### Finding the biaxial strain in the (10-10) plane that gives Si3Ge (P3m1) a desired maximum zone-centre phonon frequency without LO shift

Here the question is at which biaxial strain in the (10-10) plane the maximum zone-centre phonon frequency without LO shift of Si3Ge (P3m1) comes to 476.6 cm⁻¹ (within 1.0 cm⁻¹). Calculations with PBE in VASP provide the answer. Runs are available at -2, -1, 0, +1 and +2 % and at no other settings.

A first run at +2 % returns 471.6 cm⁻¹. Because the first run was already at a limit of the range and came out too low, the remaining choices all fall on one side. +1 % was next in line and produced 476.2 cm⁻¹. That result lies within the tolerance, and no further runs were needed. The search took two runs in total.